For Mg2C3 (Pnnm), which biaxial strain in the (001) plane brings the volume per atom to 12.77 Å³, within 0.03 Å³? We calculate it with PBEsol, using VASP. Only -2, -1, 0, +1 and +2 % are possible settings for a run here.

Starting from 0 %, we obtain 12.48 Å³.

The current value is too low, and stretching a crystal usually gives it more volume. So the next run uses +2 %. The result is 12.78 Å³.

The result matches 12.77 Å³ within the tolerance, which ends the search after two runs.